## A search for a set minimum optical phonon frequency across crystals of space group P-4m2 that contain selenium

We search 10 crystals of space group P-4m2 that contain selenium for a minimum optical phonon frequency of 55.9 cm⁻¹ within 1.0 cm⁻¹, running PET-MAD-S 1.6 in UPET on one candidate after another. For each candidate, the mean nearest-neighbour distance is known from earlier calculations and appears in the following table.

| candidate | mean nearest-neighbour distance (Å) |
|---|---|
| ZnCdSe2 | 2.515 |
| Ca2CdSe2F2 | 2.482 |
| ZrSnSe4 | 2.642 |
| Ba2CdSe2F2 | 2.663 |
| Sr2CdSe2F2 | 2.567 |
| Zn2SeS | 2.376 |
| Hg4Te3Se | 2.793 |
| Cd2SeS | 2.580 |
| Cd2TeSe | 2.720 |
| ZnSnSe2 | 2.590 |

Earlier results show a trend within crystals of space group P-4m2 that contain selenium. A larger mean nearest-neighbour distance mostly comes with a lower minimum optical phonon frequency, which points to the next candidate.

First, Ca2CdSe2F2 yields 59.9 cm⁻¹.

Too high. The next choice is ZnCdSe2, with a larger mean nearest-neighbour distance of 2.515 Å, and it returns 55.6 cm⁻¹.

ZnCdSe2 meets the target with 55.6 cm⁻¹, after two runs.